This search looks for the biaxial strain in the (001) plane that gives GaNi2As (Pmc2_1) a volume per atom of 13.763 Å³, allowing 0.030 Å³. All runs are done in MACE with MACE-MPA-0. For this search, runs are limited to -2, -1, 0, +1 and +2 %.

The search starts at 0 %, which gives 13.865 Å³. With the result too high, the search turns to the side indicated by physics: stretching a crystal usually gives it more volume. Accordingly, -2 % is run next and returns 13.628 Å³. By a linear estimate through the last two points, the target lies at about -0.9 %. The next run uses -1 % and yields 13.744 Å³. This meets the target of 13.763 Å³ within the tolerance, and the search is complete after three runs.

Below, the complete sequence of runs is given as a table, from first to last.

```
strain (%)  volume per atom (Å³)
0                         13.865
-2                        13.628
-1                        13.744
```